The aim here is a density of 3.382 g/cm³ for Al2GaP2N (P3m1), to within 0.006 g/cm³, by adjusting the biaxial strain in the (0001) plane. Each trial is a calculation with PET-MAD-S 1.6 in UPET 0.3.1. The calculations can only be carried out at a fixed set of settings, namely -2.25, -1.5, -0.75 and 0 %.

The first run, at 0 %, gives 3.269 g/cm³. The value so far is too low. Since stretching a crystal usually lowers its density, the next setting to try is -0.75 %, on the side this points to. It gives 3.307 g/cm³. The last two points, joined by a straight line, suggest about -2.23 %. So the next run is at -2.25 %, the nearest setting, with a result of 3.384 g/cm³. This run, at -2.25 %, gives 3.384 g/cm³ and meets the target. In all, three runs were needed.

For reference, all the runs mentioned so far are collected here in the order they were made.

```
strain (%)  density (g/cm³)
0                     3.269
-0.75                 3.307
-2.25                 3.384
```